Search of crystals that contain zinc for a set value of band gap

Which of 13 crystals that contain zinc has a band gap of 4.42 eV, within 0.10 eV? To answer this, the band gap is calculated for one candidate at a time with evGW@r2SCAN in VASP. Before these calculations, the crystal structures were relaxed with r2SCAN. The search is guided by the mean atomic mass, known for all candidates and given below.

| candidate | structure | mean atomic mass (u) |
|---|---|---|
| ZnBeTeSe | Pmm2 | 70 |
| MgZnO2 | R3m | 30 |
| ZnO | rock salt | 41 |
| ZnS | P6_3mc | 49 |
| Mg2ZnCdO4 | P3m1 | 36 |
| ZnSnO3 | R-3 | 46 |
| ZnGeO3 | R-3 | 37 |
| MgZnSe2 | R3m | 62 |
| MgZnS2 | R3m | 38 |
| ZnBeSe2 | Pmn2_1 | 58 |
| HfZnO3 | R-3 | 58 |
| ZnAlAsSe | R3m | 62 |
| ZnSiO3 | R-3 | 28 |

Earlier results for crystals that contain zinc show that those with a higher mean atomic mass mostly have a smaller band gap. This trend, which holds for crystals that contain zinc, guides the choice of candidates.

Beginning with ZnSiO3, the result is 7.39 eV. The result is above the target, which points to a crystal with a higher mean atomic mass. ZnBeSe2, whose mean atomic mass is 58 u, gives 3.64 eV. A linear estimate from the last two results places the target at a mean atomic mass of about 52 u. The nearest remaining candidate is ZnS, at 49 u, which yields 3.95 eV. A straight line through the last two results puts the target at a mean atomic mass of about 35 u. Of the candidates left, Mg2ZnCdO4 comes closest (36 u), and it gives 2.92 eV. The value for Mg2ZnCdO4 departs from the target, contrary to expectation from its mean atomic mass. Other factors play a part, and the search proceeds. Since the result falls short of the target, MgZnO2 is chosen next for its lower mean atomic mass of 30 u. Its value is 4.36 eV. The crystal sought has therefore been found, after five runs.